Which of 11 crystals that contain selenium has a band gap of 0.651 eV, within 0.070 eV? We calculate the band gap for one candidate at a time. Each run uses revPBE+D3(BJ) in Quantum ESPRESSO 7.5. The atomic positions and cells had already been relaxed with PBEsol. We already have the mean atomic mass of each candidate. The table shows these values.

| candidate | structure | mean atomic mass (u) |
|---|---|---|
| Cd4Hg2SeS5 | P3m1 | 91 |
| Mg2Cd4Te3Se3 | P3m1 | 93 |
| ZnPbSeS | R3m | 96 |
| Na2Li2SeO | R-3m | 26 |
| HgPbSeS | R3m | 130 |
| Li3InSe2 | Cmme | 49 |
| Zn3Cd2SeS4 | R3m | 63 |
| CdPbSeS | R3m | 108 |
| Hg4Se3S | P-43m | 134 |
| NaHSe | Pbcm | 34 |
| Zn2SeS | Cm | 60 |

Among crystals that contain selenium, a higher mean atomic mass mostly goes with a smaller band gap. This is known from earlier results. It guides the choice of candidates.

First comes Zn2SeS. The calculated band gap is 1.832 eV.

Too high. We move to a higher mean atomic mass and choose CdPbSeS (108 u). The result is 0.632 eV.

The value agrees with 0.651 eV within the tolerance. So this crystal is the one we wanted.